**The electron affinity across films with (11-20) faces: a search for a set value**

Among 12 films with (11-20) faces, one with an electron affinity of 3.30 eV to within 0.07 eV is sought. Candidates are calculated one after another, using PBEsol in Quantum ESPRESSO 7.5. Earlier calculations give the following values of band gap for the candidates.

```
candidate            crystal structure                    film  band gap (eV)
Si4C(11-20)                        R3m                   3.5 Å          0.536
MgCdSe2(11-20)                     R3m                   8.5 Å          1.948
LiNbO2(11-20)                 P6_3/mmc                   7.2 Å          0.333
AlBSbAs(11-20)                    P3m1                   7.5 Å          0.226
InTlS2(11-20)                 P6_3/mmc                   7.7 Å          1.393
MgAlGaO4(11-20)                    R3m                   7.9 Å          2.506
Sc2Al5In3N10(11-20)                  –  8 Å, Sc at the surface          1.686
KCaCO3F(11-20)                   P-6m2                  10.2 Å          4.117
AlInSbAs(11-20)                    R3m                   8.7 Å          0.897
Hg2SeS(11-20)                     P3m1                   4.3 Å          1.421
AlInS3(11-20)                      R3c                  12.6 Å          1.039
CaPbTe2(11-20)                       –  9 Å, Te at the surface          1.394
```

Among films with (11-20) faces, a larger band gap has in earlier results mostly gone with a smaller electron affinity, and the choice is made accordingly. AlInS3(11-20) is calculated first. Its electron affinity is 5.09 eV. Since the value exceeds the target, the search moves to a larger band gap and takes MgAlGaO4(11-20) (2.506 eV). Its result is 3.30 eV. This lies within the tolerance, which identifies this crystal as the one sought.